## Search over strain along [0001] under uniaxial stress for a target band gap of Si5SnC6 (P3m1)

Wanted is the strain along [0001] under uniaxial stress at which the band gap of Si5SnC6 (P3m1) comes to 0.62 eV, give or take 0.01 eV. The answer comes from calculations with PBEsol in VASP. Results can be obtained at 0, +1.5, +3 and +4.5 % only.

The search begins at +3 %, which gives 0.54 eV.

The value is too low. A single run gives no direction, so the next try is at +4.5 %. The result is 0.47 eV.

A straight line through the last two runs reaches the target near +1.3 %. The nearest available setting is +1.5 %, which gives 0.59 eV.

The last step went the right way, but not far enough. The next run goes further, to 0 %. It gives 0.62 eV.

The result is close enough to the target. No further runs are needed.

The runs, in the order in which they were made, are as follows.

```
strain (%)  band gap (eV)
3                    0.54
4.5                  0.47
1.5                  0.59
0                    0.62
```